At which pressure does the density of AlB7N8 (Imm2) reach 2.557 g/cm³, within 0.020 g/cm³? Calculations with PET-OMat-S+D3(BJ) in UPET 0.3.1 are used to answer this question. Within this study, a crystal can be computed at 0, 2, 4 and 8 GPa only.

The search begins at 0 GPa, where the result is 2.393 g/cm³. It is well established that pressure raises the density. As the current result was too low, the setting 4 GPa was the sensible next choice, and it returned 2.604 g/cm³. Since the target falls between the values found at 0 GPa and 4 GPa, a setting in between, 2 GPa, is tried next. The result is 2.525 g/cm³. None of the available settings reproduces 2.557 g/cm³ within the tolerance. The two adjacent settings 2 GPa and 4 GPa give results on either side of it. The closest is 2 GPa, at 2.525 g/cm³, while a straight line drawn between the two results crosses the target at approximately 2.8 GPa.